This entry records the search for the biaxial strain in the (110) plane at which the density of BaS3 (P-42_1m) reaches 4.298 g/cm³, within 0.010 g/cm³. Each run is a PBEsol calculation performed in VASP. Calculations are available only at the following settings: -3, -2, -1 and 0 %.

The initial setting is 0 %, and the corresponding result is 4.104 g/cm³.

So far the result is too low. It is known that stretching a crystal usually lowers its density. The search therefore moves to −2 %, which yields 4.237 g/cm³.

A straight line through the last two runs reaches the target at about −2.9 %. The nearest available setting is −3 %, which gives 4.305 g/cm³.

This lies within the tolerance around the target of 4.298 g/cm³, and the search ends after three runs.